# Crystals that contain bismuth screened for mean nearest-neighbour distance

Among 11 crystals that contain bismuth, I searched for one with a mean nearest-neighbour distance of 2.2010 Å, within 0.0200 Å. The calculations used TM in VASP, one candidate per run. The mean atomic mass is already known for each candidate. Here it is:

| candidate | mean atomic mass (u) |
|---|---|
| Ga2BiSb (P-4m2) | 118 |
| SrBi2S6 (P-31m) | 78 |
| Sn2Bi2O7 (Fd-3m) | 70 |
| In3BiP2 (I-4m2) | 103 |
| BiO2 (C2/c) | 80 |
| CdBiO3 (R3) | 74 |
| Ge2Bi2O7 (Fd-3m) | 61 |
| InNiBi (half-Heusler) | 127 |
| BiSb (R3m) | 165 |
| Al2GaCd3Bi3Te3 (Cm) | 123 |
| AlCdBiTe (R3m) | 119 |

Among crystals that contain bismuth, a higher mean atomic mass mostly goes with a larger mean nearest-neighbour distance. That is what earlier results show. It guided my choice here.

I started with In3BiP2, which gives 2.6247 Å. The value is too high. Next came Ge2Bi2O7, with a lower mean atomic mass of 61 u. That gives 2.0186 Å. A straight line through the last two results puts the target at a mean atomic mass of about 74 u. CdBiO3 comes nearest among those left, at 74 u. It gives 2.1879 Å. This is the one. The search among the crystals stops here.